## Determination of the biaxial strain in the (001) plane required for a target in-plane stress in BaAg2Se2 (I4/mmm)

The biaxial strain in the (001) plane at which the in-plane stress of BaAg2Se2 (I4/mmm) reaches -0.674 GPa, within 0.100 GPa, was determined from SevenNet-0 calculations performed with SevenNet. No runs are possible at settings other than -2, -1, +1 and +2 %.

The first calculation, performed at -2 %, yielded -1.477 GPa. The value obtained so far was too low. Since more stretching needs more tensile stress, the search moved to -1 %, which gave -0.707 GPa. The deviation from the target of -0.674 GPa is smaller than the tolerance, and the search was stopped at this point.